This search looks for the thickness of a film with (11-20) faces at which the ionisation energy of GaInBiAs (R3m) comes to 4.44 eV, within 0.02 eV. Each run uses PBEsol in GPAW. Only the values 4.4, 6.6, 8.8 and 11 Å can be sampled in the calculations.

The search begins at 4.4 Å, which gives 4.75 eV.

Run one used the outermost setting, and the value came out too high. The remaining settings are all on one side. The search moved to 8.8 Å. This run gave 4.47 eV.

The last change helped but fell short. At 11 Å, further along, the result is 4.43 eV.

This value is close enough to the target. The search is complete after three runs.